For CsI (CsCl type), the share of Cs replaced by Rb is varied until the density is within 0.020 g/cm³ of 4.414 g/cm³. The runs use PET-OMAD-S in UPET. Results can be obtained for 0, 33.3, 66.7 and 100 %, and for no setting in between or beyond.

The first run, at 33.3 %, gives 4.581 g/cm³. Too high so far. To find out which way to go, a second run is made at 66.7 %, with the result 4.425 g/cm³. This meets the target within the tolerance. The search ends after two runs.